### Screening of crystals that contain aluminium for a specified minimum direct gap

Among 10 crystals that contain aluminium, the crystal with a minimum direct gap of 4.17 eV, within 0.20 eV, was searched for by calculating candidates individually with G0W0@PBEsol in VASP. The structures were not relaxed in this step but had already been optimised with r2SCAN.

The candidates and their known mean atomic masses are listed in the table below.

| candidate | mean atomic mass (u) |
|---|---|
| Al4Bi2SbAs (P-42m) | 90.32 |
| AlP (zinc blende) | 28.98 |
| AlInP2 (P3m1) | 50.94 |
| AlIn3N4 (Pm) | 53.43 |
| BaZrAl2O6 (P4/mmm) | 37.85 |
| AlIn3P4 (P-43m) | 61.92 |
| AlInCu2O4 (P2/m) | 41.61 |
| AlGa2As3 (I-4m2) | 65.20 |
| AlN (zinc blende) | 20.49 |
| Al5InN6 (P4/mmm) | 27.81 |

Among crystals that contain aluminium, earlier results show that a higher mean atomic mass generally goes with a smaller minimum direct gap. This trend guided the choice of candidates.

The first candidate, AlGa2As3, gave a minimum direct gap of 1.68 eV.

The result lies below the target. The next candidate, BaZrAl2O6, has a lower mean atomic mass (37.85 u) and gave 3.67 eV.

A linear estimate based on the two latest results puts the target near a mean atomic mass of 30.98 u. The nearest remaining candidate is AlP, with 28.98 u, which yielded 4.14 eV.

As the value lies within the tolerance, this is the crystal sought, found after three runs.